**Selection of a crystal with a required formation energy from crystals that contain germanium**

This entry records the search for a crystal, among 9 crystals that contain germanium, with a formation energy of −0.3709 eV/atom, within 0.0200 eV/atom. The formation energy is calculated with PBEsol in Quantum ESPRESSO 7.5, one candidate at a time. The table below gives the known mean atomic mass for every candidate.

| candidate | structure | mean atomic mass (u) |
|---|---|---|
| CoPd4PtSi2Ge | Pm | 89.83 |
| FeRhGe | P-62m | 77.13 |
| TiNiGe | Pnma | 59.73 |
| CaZn2Ge2 | P4/nmm | 63.22 |
| ZrGeO4 | Pmn2_1 | 37.98 |
| CoNi3SiGe3 | Pm | 60.12 |
| CoNiSiGe | Pm | 54.59 |
| ZnAg2GeTe2Se2 | P1 | 95.86 |
| NiPdGe | P4/nmm | 79.25 |

For crystals that contain germanium, previous results show a tendency for the formation energy to be higher where the mean atomic mass is higher. This is used to guide the search.

For the first candidate, CoNi3SiGe3, the calculation yields −0.4039 eV/atom. With the value too low, CaZn2Ge2 is chosen next for its higher mean atomic mass of 63.22 u. The calculation returns −0.3622 eV/atom. The search ends with CaZn2Ge2, which gives −0.3622 eV/atom and thus lies within the tolerance. In all, two runs were made.